Which of the crystals of space group P4/mmm that contain sulfur meets a target volume per atom

Among 8 crystals of space group P4/mmm that contain sulfur, one with a volume per atom of 25.432 Å³ within 0.400 Å³ is the goal. We compute the volume per atom candidate by candidate with PBE in GPAW. The known mean atomic mass of the candidates is collected in the following table.

| candidate | mean atomic mass (u) |
|---|---|
| ScCr2CuS4 | 43 |
| ScMn2CuS4 | 43 |
| Sn2Pb2SeS3 | 103 |
| CaMgS2 | 32 |
| Ge2SeS | 64 |
| Ge2TeS | 76 |
| MgSnTeS | 76 |
| GePbSeS | 98 |

The search draws on a trend among crystals of space group P4/mmm that contain sulfur: in earlier results, those with a higher mean atomic mass mostly show a larger volume per atom. A calculation for CaMgS2, the first candidate, yields 20.862 Å³. That is too low, so the next candidate has a higher mean atomic mass: Ge2SeS, at 64 u. It gives 21.354 Å³. Since the value is too low, the search moves to GePbSeS, whose mean atomic mass is higher at 98 u. Its result is 25.406 Å³. This crystal is the one the search looks for, so the search ends.